Locating a crystal with a given lattice parameter a among crystals with the rock-salt structure

Using TPSS in VASP, we calculate the lattice parameter a of 11 crystals with the rock-salt structure one at a time until one comes to 4.529 Å, within 0.050 Å. For each candidate the mean atomic mass is known in advance, as shown in the following table.

| candidate | mean atomic mass (u) |
|---|---|
| ScN | 29.48 |
| AlSb | 74.37 |
| SnS | 75.38 |
| GeS | 52.34 |
| BaO | 76.66 |
| TbSe | 118.95 |
| MgO | 20.15 |
| CdSe | 95.69 |
| CeN | 77.06 |
| PbS | 119.63 |
| YS | 60.48 |

Among crystals with the rock-salt structure, a higher mean atomic mass has mostly gone together with a larger lattice parameter a in earlier results, and we use this to choose. We calculate BaO first and obtain 5.544 Å. The result lies above the target. We therefore move to MgO, with a lower mean atomic mass of 20.15 u, and obtain 4.230 Å. The linear estimate from the last two results places the target near a mean atomic mass of 33.01 u. The closest remaining candidate is ScN, at 29.48 u, which yields 4.513 Å. Since the result lies within the tolerance, this is the crystal sought and no further candidates need checking.